Which of 11 crystals of space group P4/mmm that contain oxygen has an effective electron mass of 0.43 mₑ, within 0.02 mₑ? We calculated the effective electron mass for one candidate at a time with PBE in FLEUR. The table gives the minimum direct gap of each candidate, taken from earlier calculations.

| candidate | minimum direct gap (eV) |
|---|---|
| TiSnPb2O6 | 1.87 |
| HfTiPb2O6 | 1.70 |
| Sr2InAgO4 | 1.61 |
| ScAlBi2O6 | 1.04 |
| BaCaTi2O6 | 2.02 |
| LaAl2BiO6 | 3.13 |
| Sr2ScNbO6 | 0.99 |
| YBi2ClO4 | 1.67 |
| Ba2TiPbO6 | 1.05 |
| Ba2InAgO4 | 1.46 |
| Ca2InAgO4 | 1.71 |

Among earlier results for crystals of space group P4/mmm that contain oxygen, those with a larger minimum direct gap mostly have a larger effective electron mass, which guides the choice here.

For TiSnPb2O6, the first candidate, the effective electron mass is 0.76 mₑ.

The value is too high, so the next candidate, Sr2ScNbO6, has a smaller minimum direct gap (0.99 eV). It yields 0.44 mₑ.

That identifies the crystal sought, and no further candidates are needed.